This brief records a search among 10 crystals that contain carbon for an elastic constant C11 of 210 GPa (tolerance 20 GPa). Each candidate is calculated in turn with UPET at the PET-MAD-S 1.6 level. Earlier calculations provide the formation energy for every candidate, as given in the following table.

| candidate | structure | formation energy (eV/atom) |
|---|---|---|
| VSiC2 | R3m | −0.085 |
| Pb4CI4 | I4/mmm | −0.042 |
| Sc3InC | Pm-3m | −0.840 |
| Cs4PdPtC4 | P-3m1 | −0.151 |
| Hf2Mo3C5 | R-3m | −0.430 |
| TaSi2Ge2C | P3m1 | 0.230 |
| HfRuWC | P-6m2 | −0.303 |
| Ta2WCN2 | P-6m2 | −0.734 |
| ZrHf2C2N | I4mm | −1.430 |
| Ga2InAg3C3 | P-62m | 0.555 |

Earlier results for crystals that contain carbon show that those with a higher formation energy mostly have a lower elastic constant C11. This relation guides the choice of the next candidate.

For the first candidate, VSiC2, the elastic constant C11 comes out as 384 GPa. The last value being too high, Ga2InAg3C3 follows, with a higher formation energy of 0.555 eV/atom. It returns 208 GPa. With this result inside the tolerance, the crystal is identified and the search stops.